### Screening of crystals that contain sulfur with respect to formation energy

Among 15 crystals that contain sulfur, the one with a formation energy of −0.282 eV/atom, within 0.070 eV/atom, was sought. The formation energy was calculated for one candidate at a time at the LDA level with VASP.

Values of the volume per atom are available from earlier calculations for all candidates and are collected in the following table.

| candidate | structure | volume per atom (Å³) |
|---|---|---|
| Bi4Sb4Te10SeS | P1 | 30.9 |
| ZnPb2SeS2 | Cm | 24.2 |
| ZrZnCu2S4 | I-42m | 18.9 |
| CuAsS | Pnma | 18.4 |
| LaAgSO | P3m1 | 20.8 |
| Ge3TeS2 | I4/mmm | 21.1 |
| SnS2 | Fd-3m | 22.4 |
| MnS2 | Pa-3 | 13.1 |
| InCdS2Cl | P2/m | 22.6 |
| SnS | P4_2/mmc | 24.9 |
| InAuS | Cmme | 26.4 |
| Ca2ZrTiS2O4 | I4mm | 15.7 |
| La2AlGaS6 | C2/m | 20.0 |
| Cu2GeS3 | Cc | 17.5 |
| Cd4GeTe2S3 | I4mm | 23.0 |

Among crystals that contain sulfur, a larger volume per atom has been found in earlier results to go mostly with a higher formation energy, and the selection was guided accordingly.

For LaAgSO, the first candidate, the formation energy was calculated as −1.907 eV/atom.

The result lay below the target. Accordingly, a candidate with a larger volume per atom was selected, namely Bi4Sb4Te10SeS (30.9 Å³), which gave −0.175 eV/atom.

This result is too high, so a crystal with a smaller volume per atom was chosen next: InAuS, whose volume per atom is 26.4 Å³. It gave −0.009 eV/atom.

The value for InAuS runs against the assumed trend and lies further from the target, which shows that more than the volume per atom is involved. Further candidates were considered. As the value was too high, SnS was taken next because of its smaller volume per atom of 24.9 Å³. A value of −0.249 eV/atom was obtained.

This crystal matches the target of −0.282 eV/atom within the tolerance and was accordingly taken as the result of the search.